We looked for a crystal among 12 crystals of space group R3m that contain tin whose band gap is 0.269 eV, with a tolerance of 0.030 eV. Each candidate was calculated in turn with PBE in Quantum ESPRESSO. Here are the volumes per atom of all the candidates, as found in earlier calculations.

| candidate | volume per atom (Å³) |
|---|---|
| SnPbBiP | 34.967 |
| SrSnS3 | 24.662 |
| MgSnSb2 | 35.682 |
| Ge2SnN4 | 11.417 |
| Si6GeSn | 22.468 |
| Ti2NiPtSn2 | 18.864 |
| Hf2NiPtSn2 | 20.545 |
| Zr2NiPtSn2 | 20.687 |
| SiGeSn2 | 28.983 |
| MgZn3SnO6 | 12.301 |
| Si9Sn | 21.767 |
| Ge4Sn | 26.329 |

For crystals of space group R3m that contain tin, a larger volume per atom usually goes along with a smaller band gap, based on earlier results. This helped us choose the next candidate.

The first candidate is SnPbBiP, and its band gap comes out as 0.000 eV. The result is too low. SiGeSn2, with a volume per atom of 28.983 Å³, is a candidate with a smaller volume per atom, and it gives 0.000 eV. This is too low, so next we tried a crystal with a smaller volume per atom: Si6GeSn, whose volume per atom is 22.468 Å³. It gives 0.251 eV. This crystal fits the target of 0.269 eV, and the search ends after three runs.